## Exercise: tuning the ionisation energy of GaSb (wurtzite) through the thickness of a film with (11-20) faces

We want the thickness of a film with (11-20) faces at which GaSb (wurtzite) has an ionisation energy of 5.2 eV. A deviation of up to 0.1 eV is acceptable. The calculations use r2SCAN in the unnamed plane-wave code. The calculations are limited to the settings 6.4, 8.5, 10.7 and 12.8 Å.

The first run is at 10.7 Å. It gives 4.9 eV. This is too low. One run alone does not tell us which way to go, so we try 12.8 Å. It gives 4.8 eV. We moved away from the target. The next setting, 6.4 Å, lies on the other side. There we get 5.2 eV. The tolerance is met. The search took three runs.